Adjusting biaxial strain in the (001) plane to set the mean nearest-neighbour distance of ZnCdGe4O10 (Amm2)

For ZnCdGe4O10 (Amm2), the biaxial strain in the (001) plane giving a mean nearest-neighbour distance of 1.8785 Å, within 0.0007 Å, was sought. The runs used PBEsol in GPAW. Runs were available for -2.4, -1.6, -0.8 and 0 %, and only for these.

Starting at −0.8 %, the calculation returned 1.8841 Å. The value so far was too high. Because stretching a crystal usually moves its atoms apart, the next run used −2.4 %, which gave 1.8770 Å. With the target between the values at −2.4 % and −0.8 %, the setting −1.6 % was chosen from between them. It gave 1.8804 Å. Neither −2.4 % nor −1.6 % gave a result within the tolerance, although the target of 1.8785 Å lay between their results and no available setting lay between them. The closest result was 1.8770 Å, for −2.4 %. A straight line between the two results reached the target at about −2.05 %.